Problem: which of 10 crystals that contain magnesium has a band gap of 0.953 eV, within 0.200 eV? I calculate the band gap with WC in FLEUR, one candidate at a time. All structures were first relaxed with r2SCAN, and I used them as they were.

I use the known mean atomic mass of the candidates, given in the following table.

| candidate | mean atomic mass (u) |
|---|---|
| Mg3ZnSe4 (P-43m) | 56.8 |
| MgZn3O4 (R-3m) | 35.6 |
| Mg3Sb2 (P-3m1) | 63.3 |
| MgTe (NiAs type) | 76.0 |
| MgAg (CsCl type) | 66.1 |
| Mg2AlGaAu4 (P-6m2) | 116.6 |
| MgZnAg (Cmcm) | 65.9 |
| MgHg2O3 (P-3m1) | 78.9 |
| MgSiO3 (R-3) | 20.1 |
| KMgF3 (cubic perovskite) | 24.1 |

Earlier results for crystals that contain magnesium show that those with a higher mean atomic mass mostly have a smaller band gap. I use this to choose the next candidate.

I start with MgSiO3, whose band gap comes out as 6.163 eV. The value is too high, so the next candidate is MgTe, with a higher mean atomic mass of 76.0 u. It yields 0.875 eV. This is the crystal I was looking for, found after two runs.